## Target density: a search among crystals that contain silicon

Which of the 12 crystals that contain silicon has a density of 6.57 g/cm³, to within 0.10 g/cm³? The density is calculated for one candidate at a time with MACE-MPA-0 in MACE 0.3.16.

For all candidates, the mean atomic mass is available in advance:

```
candidate          mean atomic mass (u)
Sc2TiSiO7 (Cm)                    25.26
Zr2NbSiO8 (Cmmm)                  35.95
CoPt3SiGe3 (Pm)                  111.27
ZrTi2PtSi4 (Pm)                   61.80
SiGeO4 (I-4m2)                    27.45
Mo3Si4Ge2 (C2)                    60.61
ZrSiGeN4 (Pm)                     35.42
SiGe7 (I-42m)                     67.06
CoNiMoSi6 (I4mm)                  42.45
CeCu2Si2 (I4/mmm)                 64.68
YNbSi2O8 (I-4)                    30.50
Lu2AlSi2 (Immm)                   86.62
```

The choice of candidate is guided by earlier results for crystals that contain silicon: in these, the mean atomic mass and density mostly rise together, so a higher mean atomic mass points to a higher density.

The calculation for Sc2TiSiO7, the first candidate, yields a density of 3.31 g/cm³.

Since the value is too low, CeCu2Si2 is tried next because of its higher mean atomic mass of 64.68 u. Its result is 6.50 g/cm³.

This is the crystal the search was looking for, so it ends here.